Which of 15 crystals of three elements has a band gap of 1.97 eV, within 0.20 eV? We calculate the band gap with PBE0@PBE in GPAW, one candidate at a time. A relaxation with r2SCAN precedes these calculations and supplies the structures.

Each candidate comes with a known mean atomic mass, as listed below:

```
candidate	mean atomic mass (u)
HfSi3O8 (P2/m)	32.56
Si3GeO8 (Pmmm)	23.74
Zr3HfSe8 (P-4m2)	90.33
K5NaSb2 (P3m1)	57.75
MgZrO3 (cubic perovskite)	32.71
HfSiC2 (P6_3mc)	57.65
BaZrO3 (cubic perovskite)	55.31
SiGeO4 (Cmmm)	27.45
CaZn3O4 (Amm2)	37.53
Al3Ga5As8 (Cm)	64.31
Nb2Pb4O9 (P-3m1)	77.24
AlGa4Sb5 (Imm2)	91.47
CaTlF3 (cubic perovskite)	60.29
Li2SeS (P6_3mc)	31.23
KBiS2 (R-3m)	78.05
```

Among crystals of three elements, a higher mean atomic mass mostly goes with a smaller band gap, as earlier results show. The search uses this to choose its candidates. For HfSi3O8, the first candidate, the calculated band gap is 4.46 eV. Since the value is too high, we choose Al3Ga5As8, with a higher mean atomic mass of 64.31 u. The calculation gives 2.22 eV. The result lies above the target. We therefore turn to Nb2Pb4O9, whose mean atomic mass of 77.24 u is higher, and obtain 4.18 eV. With Nb2Pb4O9, the result departs from the target despite the rule of thumb, so the mean atomic mass alone does not settle it. A higher mean atomic mass should bring the value down, so we try AlGa4Sb5 (91.47 u) and find 1.43 eV. A linear estimate from the last two results points to a mean atomic mass near 88.68 u. The closest remaining candidate is Zr3HfSe8 (90.33 u), which yields 1.94 eV. That matches the target of 1.97 eV, and the search stops after five runs.